# Searching over biaxial strain in the (0001) plane for a target density in W2C (P-31m)

Using PET-OMAD-S in UPET, I searched for the biaxial strain in the (0001) plane that brings the density of W2C (P-31m) to 17.14 g/cm³, within 0.02 g/cm³. The available settings are -2.25, -1.5, -0.75 and 0 %. No runs are possible between or beyond these values.

The search began at 0 %, with a result of 17.01 g/cm³. The value so far is too low. Since stretching a crystal usually lowers its density, I moved to −1.5 %, which gave 17.19 g/cm³. The last two runs put the target at about −1.08 % on a straight line. At −0.75 %, the nearest available setting, I got 17.10 g/cm³. This search ended without a match. −1.5 % and −0.75 % are next to each other among the available settings, and their results enclose 17.14 g/cm³, yet both fall outside the tolerance. I record −0.75 % as the closest, with 17.10 g/cm³. Interpolating linearly between them puts the target at about −1.08 %.